# Workflow record: mean nearest-neighbour distance of K4TaSbO6 (P3) controlled by strain along [0001] under uniaxial stress

The question was which strain along [0001] under uniaxial stress gave K4TaSbO6 (P3) a mean nearest-neighbour distance of 2.1720 Å, within 0.0010 Å. It was answered with calculations using SevenNet-l3i5+D3(BJ) in SevenNet 0.13.0. Runs were possible only at the following settings: -4.5, -3, -1.5 and 0 %.

At 0 %, the first run gave 2.1869 Å.

The current value was too high, and stretching a crystal usually moves its atoms apart. Accordingly, −1.5 % was chosen as the next setting. Its run gave 2.1806 Å.

A straight line through the last two runs reached the target at about −3.5 %. The nearest setting available was −3 %, which gave 2.1747 Å.

The previous step moved in the right direction without reaching the target, so the search continued at −4.5 %, which gave 2.1691 Å.

Between the neighbouring settings −4.5 % and −3 % the result crossed the target of 2.1720 Å, but neither setting gave a value within the tolerance, so no setting was found. The closest was −3 % at 2.1747 Å. On a straight line between the two results, the target was reached at about −3.7 %.